Which of 10 crystals of space group P1 has a band gap of 2.952 eV, within 0.100 eV? I calculated the band gap for one candidate at a time, using PBEsol in GPAW. For every candidate, the mean atomic mass is known in advance:

| candidate | mean atomic mass (u) |
|---|---|
| ZrHf2TiO8 | 52.01 |
| Zn6As2PBr3 | 67.73 |
| Ga2In6Te6SeS | 106.56 |
| Zn4PC4N7 | 27.41 |
| GeSnBi2Te5 | 138.59 |
| K3NaH4S4 | 22.71 |
| GeSnSb2Te5 | 119.21 |
| Ga4TeSe2S3 | 66.06 |
| Ge5Te2Se2S | 80.84 |
| In10SbAs6P3 | 90.62 |

The choice of candidates rests on earlier results for crystals of space group P1: those with a higher mean atomic mass mostly have a smaller band gap. I started with GeSnSb2Te5. Its band gap comes out as 0.000 eV. Since the value is too low, the next choice is Zn4PC4N7, whose mean atomic mass is lower at 27.41 u. The result is 2.570 eV. The result is below the target, so I took K3NaH4S4, with a lower mean atomic mass of 22.71 u. It gives 2.999 eV. That meets the target of 2.952 eV, and the search stops after three runs.